From 16 crystals of four elements, a crystal is to be identified whose Young's modulus is 48.2 GPa, within 10.0 GPa. The Young's modulus is obtained one candidate at a time from PET-MAD-S 1.6 calculations in UPET.

For each candidate, the mean nearest-neighbour distance has already been calculated. The values are as follows.

```
candidate   structure  mean nearest-neighbour distance (Å)
AlGa5Sb3P3         Cm                                2.445
Zn2SiSnN4          Pc                                1.885
SiGeSn2O8        C2/m                                1.857
Zr3HfC2N2        Cmmm                                2.307
Ga6SbAs3N2       P3m1                                2.220
Nb3GeSnC3          Pm                                2.150
Cd2CuAuPb2       F222                                2.873
CaMoGeO6         P312                                1.951
K2AgWCl6        Fm-3m                                2.678
LaCd2Ru2B      P4/mmm                                2.464
TiNbCN          P-6m2                                2.077
LiAlCd2Se4      I-42m                                2.484
Si3GeSn2N8         Pm                                1.801
CoPdSeO           R3m                                2.072
Be2InCuS4       I-42m                                2.203
YSc3InN5           Cm                                2.234
```

The choice is guided by earlier results for crystals of four elements: where the mean nearest-neighbour distance is larger, the Young's modulus mostly takes a smaller value. Starting with Zn2SiSnN4, the calculated Young's modulus is 229.3 GPa. The value is too high. Taking AlGa5Sb3P3 next, whose mean nearest-neighbour distance is 2.445 Å and thus larger, gives 95.3 GPa. A straight line through the last two results puts the target at a mean nearest-neighbour distance of about 2.642 Å. Of the crystals left, K2AgWCl6 comes nearest, with 2.678 Å. It gives 27.0 GPa. The last two results suggest, by a linear estimate, a mean nearest-neighbour distance of about 2.606 Å. LiAlCd2Se4 is closest among those left, at 2.484 Å. It yields 47.8 GPa. This crystal is therefore the one sought, and the search ends.